The task is to find the share of Al replaced by Sn that brings the volume per atom of Al2Cu (I4/mcm) to 16.939 Å³, within 0.300 Å³. Each run is a PBEsol calculation in the unnamed plane-wave code. Runs are available only at 0, 25, 50, 75 and 100 %.

At 0 %, the first run yields 14.450 Å³. The search starts at the edge of the range of settings. That first value is already too low. So every remaining candidate lies on one side. Next comes 50 %. The result is 17.138 Å³. This meets the target within the tolerance. The search took two runs. To hit exactly 16.939 Å³, interpolation suggests a setting of about 46.3 %.